Finding the strain along [110] under uniaxial stress that gives MgO (rock salt) a target band gap

This workflow looks for the strain along [110] under uniaxial stress that brings the band gap of MgO (rock salt) to 6.39 eV, with a tolerance of 0.02 eV. The calculations use HSE06@PBE in GPAW 26.7.0. The crystal structures used here were relaxed beforehand with PBEsol. Only the settings 0, +1.2, +2.4 and +3.6 % can be computed.

A first run is made at 0 %. It gives 6.52 eV.

Because the first run was made at an extreme setting and came out too high, every remaining choice lies on one side of it. The workflow therefore moves to +1.2 %, and this run returns 6.38 eV.

The search is complete after two runs, because this value is within the tolerance.